For AgW4 (Fmmm), the biaxial strain in the (001) plane is changed until the density is 17.150 g/cm³, within 0.050 g/cm³. All runs are done with EAM in LAMMPS. Only the values -1.2, 0, +1.2 and +2.4 % can be sampled in the calculations.

A first run at +1.2 % yields 16.802 g/cm³. The value is too low at this point. We moved to 0 %, since stretching a crystal usually lowers its density. The new value is 17.052 g/cm³. The last change helped but fell short. At -1.2 %, further along, the result is 17.320 g/cm³. The results for -1.2 % and 0 % lie on either side of the target of 17.150 g/cm³. These settings are neighbours. Neither is within the tolerance, so no setting fits. The nearest result is 17.052 g/cm³, from 0 %. Between the two, a straight line reaches the target at about -0.4 %.